Searching among crystals of two elements for a target bulk modulus

We have 10 crystals of two elements and want one with a bulk modulus of 31.09 GPa, give or take 5.00 GPa. The bulk modulus is obtained from RPBE calculations in VASP 6.6.1, for one candidate after another.

From earlier calculations, the candidates have these values of mean nearest-neighbour distance:

```
candidate    structure  mean nearest-neighbour distance (Å)
ZnAu         CsCl type                               2.7906
ScBi         rock salt                               3.0505
ScN          rock salt                               2.2761
PtSi         CsCl type                               2.6772
GaAs       zinc blende                               2.5149
GaSb          wurtzite                               2.7181
GeTe         rock salt                               3.0366
ZnCu         CsCl type                               2.6035
NbAs            I4_1md                               2.6513
InSb          wurtzite                               2.9058
```

Earlier results for crystals of two elements show that those with a larger mean nearest-neighbour distance mostly have a lower bulk modulus. This guides the choice of the next candidate. The search begins with GaAs, which gives 51.31 GPa. Too high. The next candidate, ZnCu, has a larger mean nearest-neighbour distance (2.6035 Å) and gives 100.90 GPa. The result for ZnCu runs against the guide and away from the target, which shows that the mean nearest-neighbour distance alone does not settle the matter. The search continues. To bring the value down, we pick InSb, whose mean nearest-neighbour distance of 2.9058 Å is larger. This yields 32.55 GPa. That matches 31.09 GPa within the tolerance, so this crystal is the one sought, found after three runs.